A crystal is sought among 14 crystals of three elements whose Young's modulus lies within 10.00 GPa of 60.01 GPa. The candidates are calculated in turn with PET-MAD-S 1.6, run in UPET.

For each candidate, the table lists the mean nearest-neighbour distance obtained in earlier calculations.

```json
[
  {"candidate": "HfTa3C4", "structure": "Pm-3m", "mean nearest-neighbour distance (Å)": 2.249},
  {"candidate": "Si4GeC5", "structure": "Cm", "mean nearest-neighbour distance (Å)": 1.892},
  {"candidate": "CdHg2Te3", "structure": "P3m1", "mean nearest-neighbour distance (Å)": 2.841},
  {"candidate": "CuAuSn2", "structure": "R3", "mean nearest-neighbour distance (Å)": 2.647},
  {"candidate": "Al5InSb6", "structure": "Pmm2", "mean nearest-neighbour distance (Å)": 2.683},
  {"candidate": "LaGaPt", "structure": "P-62m", "mean nearest-neighbour distance (Å)": 2.857},
  {"candidate": "Si5GePb2", "structure": "Cm", "mean nearest-neighbour distance (Å)": 2.471},
  {"candidate": "Si7SnC8", "structure": "Pm", "mean nearest-neighbour distance (Å)": 1.896},
  {"candidate": "Al5Sb3As2", "structure": "I-4m2", "mean nearest-neighbour distance (Å)": 2.578},
  {"candidate": "Sc4InN5", "structure": "I4/m", "mean nearest-neighbour distance (Å)": 2.215},
  {"candidate": "InB5N6", "structure": "P31m", "mean nearest-neighbour distance (Å)": 1.619},
  {"candidate": "CsZnF3", "structure": "cubic perovskite", "mean nearest-neighbour distance (Å)": 2.281},
  {"candidate": "AgBiF4", "structure": "Pmn2_1", "mean nearest-neighbour distance (Å)": 2.342},
  {"candidate": "WMoO4", "structure": "P-42_1m", "mean nearest-neighbour distance (Å)": 1.986}
]
```

For crystals of three elements, earlier results suggest that a larger mean nearest-neighbour distance usually comes with a lower Young's modulus, so the choice follows that trend.

First, CsZnF3 is calculated, with a Young's modulus of 92.03 GPa. The last value is too high. Choosing a larger mean nearest-neighbour distance leads to Si5GePb2, with a mean nearest-neighbour distance of 2.471 Å, which gives 87.17 GPa. The result is above the target. The next candidate should have a larger mean nearest-neighbour distance, and Al5Sb3As2 (mean nearest-neighbour distance 2.578 Å) gives 83.18 GPa. The value is too high. Moving to a larger mean nearest-neighbour distance, we calculate Al5InSb6, whose mean nearest-neighbour distance is 2.683 Å, and obtain 64.25 GPa. With a result this close to 60.01 GPa, this crystal is the one looked for, and the search is complete.